Which of these 8 crystals of space group Amm2 that contain copper has a Young's modulus of 162 GPa, within 2 GPa? Each candidate is calculated in turn, with EAM in LAMMPS.

We start from known values. Earlier calculations give the following volume per atom for the candidates:

| candidate | volume per atom (Å³) |
|---|---|
| Fe3CoCuPd | 12.32 |
| TiAl4Cu | 16.12 |
| Fe4NiCu2Pt | 11.69 |
| Co9Cu | 11.19 |
| Cu3AgPt2 | 13.28 |
| Fe2NiCu4Pt | 11.71 |
| FeNiCu5Pt | 11.68 |
| CuAg6Pt7 | 15.41 |

For crystals of space group Amm2 that contain copper, a larger volume per atom mostly goes with a lower Young's modulus. We use this to pick the next candidate. The first candidate is Fe4NiCu2Pt. Its Young's modulus comes out at 113 GPa. Since the result is too low, the next candidate has a smaller volume per atom. This is Co9Cu, with 11.19 Å³. Its result: 177 GPa. By a linear estimate the target lies at a volume per atom near 11.31 Å³. Among those left, FeNiCu5Pt is closest (11.68 Å³). Its result: 138 GPa. The search ends without a match. The results so far and the search rule place the wanted volume per atom between 11.19 Å³ and 11.68 Å³. No untried candidate has a volume per atom in that range. The closest result was that of Co9Cu, at 177 GPa.